The volume per atom of crystals that contain germanium and the choice of a suitable crystal

Using SevenNet-l3i5 in SevenNet, the volume per atom is calculated for one candidate after another, in order to find which of 9 crystals that contain germanium reaches 23.92 Å³ within 0.50 Å³.

The candidates are listed below together with their known mean atomic mass.

| candidate | structure | mean atomic mass (u) |
|---|---|---|
| HfW2GeO10 | Pmm2 | 55.6 |
| Mg2GeSnO6 | Pm | 33.6 |
| Si2Ge | C2/m | 42.9 |
| Ge2TeS | P4/mmm | 76.2 |
| Co2Ni2SiGe3 | Pm | 60.2 |
| ZnCu2GeSe2S2 | Fmm2 | 60.9 |
| MgTiGeO5 | Amm2 | 28.1 |
| TiGe2O6 | C2/c | 32.1 |
| Sc2Ge2Te4S | Cm | 86.4 |

Among crystals that contain germanium, a higher mean atomic mass has in earlier results mostly gone with a larger volume per atom, and the search is guided accordingly. The search begins with MgTiGeO5. Its volume per atom is calculated to be 11.41 Å³. The value is too low. Taking Ge2TeS next, whose mean atomic mass is 76.2 u and thus higher, gives 23.96 Å³. This crystal therefore satisfies the condition, and the search ends after two runs.